Search among point defects in crystals that contain silicon for a given defect formation energy

Target: a defect formation energy of 1.9 eV, within 0.1 eV, among 9 point defects in crystals that contain silicon. Each candidate is calculated in turn with rev-vdW-DF2 in CP2K.

The outward shift of the neighbours of each candidate is known from earlier calculations:

| candidate | crystal structure | defect | mean outward shift of neighbours (Å) |
|---|---|---|---|
| Si3Sn3N8 | Pm | Si-on-Sn antisite (site 2 of 3), cell of 28 atoms | -0.26 |
| NbW2Si5Ge | Cm | Ge-on-W antisite (next to 2 Ge and 8 Si), cell of 27 atoms | 0.10 |
| Si2Ge5C | P3m1 | C-on-Si antisite (site 1 of 2), cell of 32 atoms | -0.27 |
| W4Si5Ge3 | Amm2 | W vacancy (next to 6 Ge and 4 Si), cell of 23 atoms | -0.04 |
| PdPtSi2 | P2_1/m | Si vacancy (site 1 of 2), cell of 31 atoms | -0.01 |
| Sr2Si | Pnma | Sr vacancy (3-fold site), cell of 23 atoms | 0.20 |
| Si5C | P3m1 | Si vacancy (site 1 of 5), cell of 23 atoms | -0.24 |
| SiGeSn2 | P3m1 | Sn vacancy (next to 1 Ge and 3 Sn), cell of 31 atoms | -0.58 |
| Si5Ge2SnC4 | Cm | Ge vacancy (next to 4 Si), cell of 23 atoms | -0.28 |

The choice is guided by earlier results for point defects in crystals that contain silicon: where the outward shift of the neighbours is larger, the defect formation energy is mostly higher as well.

1. We start with the Ge vacancy in Si5Ge2SnC4, which gives 0.2 eV.
2. The result is too low. Next is the W vacancy in W4Si5Ge3, whose outward shift of the neighbours is larger (-0.04 Å), giving 2.2 eV.
3. Since the value exceeds the target, the Si vacancy in Si5C follows, with a smaller outward shift of the neighbours (-0.24 Å) and a result of 2.4 eV.
4. The Si vacancy in Si5C takes the result further from the target, contrary to expectation from its outward shift of the neighbours. Other factors matter, and the search continues. To lower the result, the C-on-Si antisite in Si2Ge5C is chosen for its smaller outward shift of the neighbours of -0.27 Å. It gives 1.8 eV.

The result meets the target of 1.9 eV within tolerance, and the search ends with this crystal after four runs.